Among 10 crystals that contain cobalt, we searched for one with a density of states near the Fermi level of 0.592 states/eV per atom, within 0.030 states/eV per atom, calculating the density of states near the Fermi level with revPBE in GPAW 26.7.0 for one candidate at a time. The crystal structures had been relaxed with PBEsol before these calculations.

The table below gives the known mean atomic mass of each candidate.

| candidate | structure | mean atomic mass (u) |
|---|---|---|
| GaCo3Cu4 | P3m1 | 63 |
| Co5Cu3 | Fmm2 | 61 |
| GaCoO3 | cubic perovskite | 35 |
| Co2Si | P6_3/mmc | 49 |
| Co2NiPt3 | Cmmm | 127 |
| CoCuAu2 | C2/m | 129 |
| Co3NiSi4 | R3 | 43 |
| AlCo2Si2 | P-3m1 | 40 |
| FeCo3 | P4/mmm | 58 |
| FeCoNiPt | Pmmm | 92 |

Earlier results for crystals that contain cobalt showed that those with a higher mean atomic mass mostly had a higher density of states near the Fermi level. This trend guided the choice of candidates.

The calculation for Co3NiSi4, the first candidate, yielded 0.392 states/eV per atom. The result fell short of the target, so a candidate with a higher mean atomic mass was calculated next. For GaCo3Cu4, with 63 u, the result was 0.580 states/eV per atom. This crystal was accordingly the one sought, and no further candidates were examined after two runs.